# A target mean nearest-neighbour distance among crystals that contain iridium

Which of 15 crystals that contain iridium has a mean nearest-neighbour distance of 2.621 Å, within 0.020 Å? To answer this, candidates are calculated one after another with r2SCAN in the unnamed plane-wave code. The following table gives the known mean atomic mass of each candidate.

| candidate | structure | mean atomic mass (u) |
|---|---|---|
| Cr3Co3Ir2 | P-6m2 | 89.7 |
| IrRu | P4/nmm | 146.6 |
| Al6Cu3IrRu4 | Amm2 | 67.8 |
| AgIr | WC type | 150.0 |
| TiIrRuW | P4mm | 131.2 |
| Ti2Pt3Ir3B2 | P4mm | 127.9 |
| CuAgIrRu | P4mm | 116.2 |
| RhIr5 | Pmm2 | 177.3 |
| Ir4W | I4/m | 190.5 |
| Hf2Pt3Ir3B2 | P4mm | 154.1 |
| Al4NiPtIrRu | Pmmm | 81.9 |
| GaIrO4 | I4_1md | 54.3 |
| PtIrSi2 | Pmn2_1 | 110.9 |
| Pt6RhIr | P-6m2 | 183.2 |
| Ir3Ge | I4/mcm | 162.3 |

For crystals that contain iridium, earlier results show that a higher mean atomic mass mostly goes with a larger mean nearest-neighbour distance, and the choice of candidates followed this trend.

Starting with Al4NiPtIrRu, the calculated mean nearest-neighbour distance is 2.538 Å. The result is below the target, so we choose a crystal with a higher mean atomic mass, namely Cr3Co3Ir2 (89.7 u). It gives 2.486 Å. The result for Cr3Co3Ir2 moved away from the target, against the rule of thumb, so the mean atomic mass is not all that counts. The search continues. Since the value is too low, the next candidate is CuAgIrRu, with a higher mean atomic mass of 116.2 u. Its result is 2.633 Å. This crystal is therefore the one the search was looking for.